# Finding the biaxial strain in the (0001) plane that gives MnTe (NiAs type) a chosen maximum atomic spin moment

This search looks for the biaxial strain in the (0001) plane that gives MnTe (NiAs type) a maximum atomic spin moment of 3.966 μB. The tolerance is 0.006 μB. Each run uses PBE in Quantum ESPRESSO 7.5. Only -3, -2, -1 and 0 % can be used. Other settings are not available for runs.

The opening run uses 0 %. It yields 4.036 μB. Run one sat at the edge of the available settings. It came out too high. The remaining candidates all lie on one side. Next is -2 %. Its value is 3.981 μB.

The last two runs define a straight line. It meets the target near -2.5 %. The run is made at -3 %, the nearest setting, and gives 3.950 μB. No available setting reaches 3.966 μB within the tolerance. The target lies between the results of -3 % and -2 %, which are neighbours. Of these, -2 % is closer, at 3.981 μB. The line joining the two results meets the target at about -2.5 %.